### Matching a wanted effective electron mass within a set of crystals that contain potassium

Among 13 crystals that contain potassium, we look for one with an effective electron mass of 0.280 mₑ, to within 0.050 mₑ. Calculations use LDA in VASP 6.6.1, one candidate per run. The crystal structures had been relaxed with PBE before these calculations.

The candidates and their minimum direct gap, as found in earlier calculations, are these:

\begin{tabular}{lrr}
\hline
candidate & structure & minimum direct gap (eV) \\
\hline
KYC4 & C2/m & 2.409 \\
KBiTe2 & R-3m & 1.101 \\
KNaPdH4 & I-4m2 & 2.142 \\
KIn2AgS4 & I-4 & 0.839 \\
K3Cd2Cl7 & I4/mmm & 2.558 \\
KIn2AgTe4 & I-4 & 0.311 \\
K4TaSbO6 & P3 & 2.970 \\
K2SnPbCl6 & P4/mmm & 1.196 \\
K5AgS3 & P-62m & 1.028 \\
KNaH2S2 & Pm & 2.562 \\
K4VSbO6 & P3 & 1.716 \\
KAu2Br3 & Cmcm & 2.347 \\
K2SrSnCl6 & P4/mmm & 1.584 \\
\hline
\end{tabular}

The choice is guided by earlier results for crystals that contain potassium, where a larger minimum direct gap mostly went along with a larger effective electron mass. The first candidate is K4TaSbO6, with an effective electron mass of 1.391 mₑ. The last value is too high. A smaller minimum direct gap points to K5AgS3, at 1.028 eV, which gives 0.278 mₑ. The value is within the tolerance, so the search ends with this crystal after two runs.